This search goes through 8 crystals of space group P-4m2 that contain sulfur, one at a time, until one shows a band gap of 1.286 eV within 0.060 eV. Method: HSE06@PBE in GPAW. Geometries come from an earlier relaxation with r2SCAN. Candidates with their known mean atomic mass:

```
candidate	mean atomic mass (u)
InAgS2	71.7
CdZnS2	60.5
CdPbS2	95.9
Zn6Te5S	88.5
Zr3HfS8	59.1
Mg3Zn3Se4S2	54.1
Zn2SeS	60.4
Cd6Te5S	112.0
```

Earlier results for crystals of space group P-4m2 that contain sulfur show that those with a higher mean atomic mass mostly have a smaller band gap. This guides the choice.

First candidate: CdZnS2, with a band gap of 2.423 eV.

Since the value is too high, CdPbS2 is tried next for its higher mean atomic mass of 95.9 u. It gives 1.776 eV.

The value lies above the target. A higher mean atomic mass is called for, and Cd6Te5S, at 112.0 u, gives 1.293 eV.

This is the crystal sought, and the search ends.